## The minimum direct gap of crystals of four elements and the selection of a candidate

To find which of 15 crystals of four elements reaches a minimum direct gap of 0.862 eV within 0.100 eV, the candidates are calculated one by one with PBE in the unnamed plane-wave code.

Values of the volume per atom, known from earlier calculations, are collected below for all candidates.

```
candidate	volume per atom (Å³)
LiTi2BiO6 (P4/mmm)	11.74
Cs4NbBiBr12 (R-3m)	41.67
ZrTiPb2O6 (I4mm)	14.57
MgZn2PbTe4 (P-4m2)	34.99
ScTlTeSe (R3m)	29.27
Zn2Cd2SeS3 (P3m1)	23.85
LuYAl2O6 (P4/mmm)	10.15
Mg4Cu4AsP3 (P-43m)	17.03
SrHf2SnO6 (Pmm2)	14.50
LaScAl2O6 (P2_1/c)	12.32
AlInAsP (Pm)	24.81
MgHfSi2O7 (C2)	11.78
ScNbPb2O6 (Pmm2)	14.52
Al3Ga2InN6 (P3m1)	11.86
ZrHfSn2O8 (Pmmm)	12.80
```

For crystals of four elements, earlier results indicate that a larger volume per atom usually comes with a smaller minimum direct gap. The search uses this as a guide.

For Al3Ga2InN6, the first candidate, the minimum direct gap comes out as 1.268 eV.

With the value too high, ZrTiPb2O6 follows, having a larger volume per atom of 14.57 Å³. It gives 2.913 eV.

The result for ZrTiPb2O6 moved away from the target, against the rule of thumb, so volume per atom is not all that counts. The search continues. To bring the value down, the next candidate is AlInAsP, whose volume per atom is larger at 24.81 Å³. The result is 0.914 eV.

The tolerance is satisfied, which identifies this crystal as the one the search was looking for.